**What strain along [100] under uniaxial stress gives BaTiO3 (P4mm) the transverse strain we are after**

The aim was a transverse strain of -0.34 % for BaTiO3 (P4mm), within 0.03 %, by adjusting the strain along [100] under uniaxial stress. All runs were LDA calculations in SIESTA. I should mention that I'm limited to -1, -0.5, +0.5 and +1 %, and runs at any other setting aren't possible.

At +1 %, the starting point, the result was -0.40 %. So far the value had come out too low. As a crystal that is stretched in one direction usually shrinks across it, the sensible next step was +0.5 %, and that run gave -0.24 %. None of the available settings gets within the tolerance. The target of -0.34 % sits between the results for +0.5 % and +1 %, adjacent settings, and the better of them is +1 % with -0.40 %. A linear interpolation suggests the target would be reached at about +0.81 %.